For HfS2 (CdI2 type) I wanted the strain along [0001] under uniaxial stress at which the transverse strain reaches -0.074 %, within 0.010 %. I searched for it with rev-vdW-DF2 calculations in Quantum ESPRESSO. The available settings are -2, -1, +1 and +2 %. No runs are possible between or beyond these values.

My first run was at +1 %. It gave -0.045 %.

At this point the result was too high. It is known that a crystal that is stretched in one direction usually shrinks across it, and that told me which side to search on. The next setting was +2 %, with a result of -0.079 %. Since this lies within the tolerance, no further runs were needed. The search took two runs in total.